What we set out to find was the strain along [110] under uniaxial stress that brought the density of GeO2 (rutile) to 6.28 g/cm³ within 0.01 g/cm³, using LDA calculations in the unnamed code. Only the settings -2, -1, 0, +1 and +2 % are admissible for the calculations.

Our first try was at 0 %, which came out at 6.33 g/cm³.

At this point the value was too high. We knew that stretching a crystal usually lowers its density, so we moved to +1 %, which gave 6.28 g/cm³. That landed within the tolerance, which ended the search.